Target: an effective hole mass of 0.7 mₑ, within 0.1 mₑ. The candidates are 10 crystals that contain sulfur. Their effective hole mass is calculated one by one with r2SCAN in VASP 6.6.1. Each candidate already has a calculated band gap. The values are as follows.

```
candidate   structure  band gap (eV)
Zn3CdHg2S6         P1          1.338
Zn3Cd3SeS5       P3m1          1.682
AgGaS2          I-42d          1.540
Mg3Zn3Te5S       P3m1          1.866
Zn2TeS          P-4m2          1.420
Li4SeS           R-3m          3.494
Cd5Hg3SeS7       P3m1          0.446
CsCu3S2         P-3m1          1.794
Na2SrPbS4       I-42m          2.060
Zr3HfS8          Amm2          1.174
```

Earlier results for crystals that contain sulfur show a trend. Those with a larger band gap mostly have a larger effective hole mass. This guides the choice. The rule applies only to crystals that contain sulfur.

The opening candidate is Cd5Hg3SeS7, with a result of 0.2 mₑ. The result is too low. Next comes CsCu3S2, with a larger band gap of 1.794 eV. Its value is 0.7 mₑ. The match is found. The search ends here, after two runs.